Using Quantum ESPRESSO 7.5 with PBEsol, we search for the biaxial strain in the (001) plane at which the density of SiO2 (I-42d) equals 2.14 g/cm³ to within 0.01 g/cm³. We are restricted here to a fixed set of settings, namely -3, -1.5, 0, +1.5 and +3 %.

We start with 0 % and obtain 2.19 g/cm³. We know that stretching a crystal usually lowers its density. With the current value too high, this points to +1.5 % as the next setting, and the run there gives 2.14 g/cm³. This value is close enough to the target, so the search is finished.